The effective electron mass of 14 crystals that contain silicon is to be calculated with LDA in CP2K 2026.2, one candidate at a time, until one meets 0.401 mₑ within 0.020 mₑ.

The table below gives the band gap of each candidate, taken from earlier calculations.

<table>
<tr><th>candidate</th><th>band gap (eV)</th></tr>
<tr><td>ZrSiGeSnO8 (Imm2)</td><td>2.122</td></tr>
<tr><td>Ag2SiTe3 (Cmc2_1)</td><td>0.474</td></tr>
<tr><td>Ti3Si4SnS16 (I-4m2)</td><td>0.402</td></tr>
<tr><td>Si3Ge3N8 (C2)</td><td>3.415</td></tr>
<tr><td>Si14GeSn (P-4m2)</td><td>0.296</td></tr>
<tr><td>In4Si3O12 (I-43d)</td><td>1.351</td></tr>
<tr><td>Si3Ge2SnN8 (C2)</td><td>2.811</td></tr>
<tr><td>SiPbC2 (P3m1)</td><td>0.705</td></tr>
<tr><td>MgSiF6 (P4/mmm)</td><td>1.258</td></tr>
<tr><td>TiSiO4 (F-43m)</td><td>4.090</td></tr>
<tr><td>Si3Ge2SnN8 (Pm)</td><td>3.107</td></tr>
<tr><td>Si5GeN8 (I-4)</td><td>3.747</td></tr>
<tr><td>Si13Ge (R3)</td><td>0.511</td></tr>
<tr><td>SiGeSn2O8 (Imm2)</td><td>1.938</td></tr>
</table>

For crystals that contain silicon, earlier results indicate that the effective electron mass is mostly larger where the band gap is larger, and the search made use of this.

The first calculation, for In4Si3O12, yields 0.289 mₑ. This is too low, so a crystal with a larger band gap comes next: SiGeSn2O8, whose band gap is 1.938 eV. It gives 0.251 mₑ. With SiGeSn2O8, the result moves away from the target despite the rule of thumb, so the band gap is not the only factor. The search goes on. To raise the result, we choose a crystal with a larger band gap, ZrSiGeSnO8 at 2.122 eV, which gives 0.335 mₑ. The result is below the target, so Si3Ge2SnN8 (C2), with a larger band gap of 2.811 eV, is calculated next and gives 0.369 mₑ. A straight line through the last two results puts the target at a band gap of about 3.459 eV. Of the remaining candidates, Si3Ge3N8 comes closest (3.415 eV), and it gives 0.537 mₑ. The straight line through the last two points reaches the target at a band gap near 2.926 eV, and Si3Ge2SnN8 (Pm), whose band gap of 3.107 eV is closest among those left, yields 0.404 mₑ. Since this result lies within the tolerance, the crystal is the one sought, and no further candidates were needed.